For MgRh (CsCl type), we vary the share of Rh replaced by Au and calculate the heat capacity at 300 K with PET-OMAD-S in UPET until it meets 24.7 J/(K·mol of atoms), within 0.1 J/(K·mol of atoms). Only the settings 0, 25, 50 and 100 % are available for runs.

The search begins at 25 %, with a result of 23.4 J/(K·mol of atoms).

To find the direction after a result below the target, we run at 100 % and obtain 24.7 J/(K·mol of atoms). This lies within the tolerance of the target, so the search ends here.